### Finding the pressure that gives BaSnO3 (cubic perovskite) a chosen density

For BaSnO3 (cubic perovskite), the aim is a density of 7.17 g/cm³, within 0.04 g/cm³. The pressure is varied, and each setting is calculated with PET-OMAD-S in UPET. No settings other than 0, 5, 10 and 20 GPa can be run.

The search begins at 20 GPa, which yields 7.99 g/cm³. The value so far is too high. It is known that pressure raises the density. The next run therefore uses 10 GPa, which gives 7.62 g/cm³. A linear estimate from the last two results points to about -2.2 GPa. The closest setting that can be used is 0 GPa. It yields 7.19 g/cm³. With this value the target is reached within the tolerance. The search is complete.